Calculations with PET-MAD-S 1.6+D3(BJ) in UPET are used to find the strain along [001] under uniaxial stress at which the volume per atom of FeS2 (Pnnm) equals 13.27 Å³ to within 0.01 Å³. The search is confined to -1.6, -0.8, 0, +0.8 and +1.6 %, since runs are possible at these settings only.

Run 1 at +1.6 %: 13.40 Å³.

Status: the value is too high. It is known that stretching a crystal usually gives it more volume. Setting 0 % lies on the side this indicates, and its result is 13.27 Å³. The search ends here, since the result is close enough to the target. Total: two runs.